Which of the crystals of space group I4_1/amd has the wanted electronic permittivity

Among 12 crystals of space group I4_1/amd, which one has an electronic permittivity of 5.1 to within 0.1? We calculate the electronic permittivity with r2SCAN in the unnamed code, taking one candidate at a time. For each candidate, the minimum direct gap is already known from earlier calculations, and we list it below.

<table>
<tr><th>candidate</th><th>minimum direct gap (eV)</th></tr>
<tr><td>CeO2</td><td>2.0</td></tr>
<tr><td>ZrSiO4</td><td>5.5</td></tr>
<tr><td>PaYO4</td><td>3.4</td></tr>
<tr><td>HfSiO4</td><td>6.4</td></tr>
<tr><td>LaAsO4</td><td>4.9</td></tr>
<tr><td>LaVO4</td><td>3.5</td></tr>
<tr><td>ThGeO4</td><td>4.9</td></tr>
<tr><td>TaBO4</td><td>4.1</td></tr>
<tr><td>BSbO4</td><td>2.4</td></tr>
<tr><td>ThO2</td><td>3.5</td></tr>
<tr><td>LuVO4</td><td>3.3</td></tr>
<tr><td>BaCu2O2</td><td>1.6</td></tr>
</table>

To guide the choice, we rely on earlier results for crystals of space group I4_1/amd: in these, a larger minimum direct gap is mostly found together with a lower electronic permittivity. The search opens with LaAsO4, which gives 3.4. Since the value is too low, we choose BaCu2O2, which has a smaller minimum direct gap of 1.6 eV. The calculation yields 5.5. Drawing a straight line through the last two results, we expect the target near a minimum direct gap of 2.2 eV. The closest remaining candidate is BSbO4 (2.4 eV), which yields 4.2. The linear estimate from the last two results is a minimum direct gap of about 1.8 eV. Among the remaining crystals, CeO2, with 2.0 eV, is nearest, and its value is 5.2. The result agrees with the target within the tolerance, so the search ends with this crystal.